The pressure is sought at which MoSi2 (I4/mmm) has a c-axis thermal expansion coefficient at 300 K of 6.58 ×10⁻⁶/K, to within 0.06 ×10⁻⁶/K. The c-axis thermal expansion coefficient at 300 K is calculated with PET-OMAD-S using UPET 0.3.1. Calculations are available only at the following settings: 0, 5, 10 and 15 GPa.

A first calculation at 15 GPa gives 6.26 ×10⁻⁶/K. The first run used the extreme setting at one end of the available range, and its value was already too low. Only settings on one side of it could therefore raise the value, and the next run used 5 GPa, which gave 6.96 ×10⁻⁶/K. The linear estimate from the last two runs is about 10.4 GPa. The run is made at 10 GPa, the nearest available setting, and gives 6.60 ×10⁻⁶/K. This lies within the tolerance of the target value, and the search ends here.